For MgPbSeS (R3m), we seek the biaxial strain in the (11-20) plane at which the volume per atom comes to 23.876 Å³ within 0.030 Å³, using PBE calculations in Quantum ESPRESSO 7.5. Calculations are available only at -2.4, -1.6, -0.8 and 0 %, so the answer must be chosen from these settings.

Starting at -1.6 % gives 23.428 Å³. Because stretching a crystal usually gives it more volume, a value that is too low calls for a move to -0.8 %. That setting gives 23.641 Å³. From a linear estimate based on the last two runs, the target should lie near +0.08 %. The run at 0 %, the nearest available setting, gives 23.860 Å³. This agrees with the target of 23.876 Å³ within the tolerance, so the search ends after three runs.